Which strain along [11-20] under uniaxial stress gives ZnS (P6_3mc) a volume per atom of 19.721 Å³, to within 0.010 Å³? We find out by calculating with Stillinger-Weber in LAMMPS 22 Jul 2025. The settings we can actually compute are -3, -1.5, 0, +1.5 and +3 %, and that is the full list.

We begin with +3 %, which gives 19.919 Å³. Right now we are too high. Here the physics helps: stretching a crystal usually gives it more volume. That points us to +1.5 %, which gives 19.831 Å³. If we draw a straight line through the last two points, it reaches the target near −0.4 %. We run the closest available setting, 0 %, and get 19.746 Å³. Good direction, too short a step. We go further, to −3 %, and get 19.638 Å³. Now the target sits between the results at −3 % and 0 %, so we run −1.5 %, which lies between them, and get 19.678 Å³. No setting does the job. The neighbours −1.5 % and 0 % bracket 19.721 Å³, but both miss the tolerance. Of the two, 0 % gets nearest, with 19.746 Å³. Interpolating linearly between them, we would hit 19.721 Å³ at about −0.6 %.